Calculations with PBE, performed in VASP, are used to locate the biaxial strain in the (100) plane at which Ga6AsP5 (Pmm2) has a density of 4.21 g/cm³, within 0.01 g/cm³. Within this study, a crystal can be computed at -0.8, 0, +0.8 and +1.6 % only.

Starting at +0.8 % gives a value of 4.16 g/cm³.

It is well established that stretching a crystal usually lowers its density. As the current result was too low, the setting 0 % was the sensible next choice, and it returned 4.21 g/cm³. This meets the target within the tolerance, and two runs were needed in all.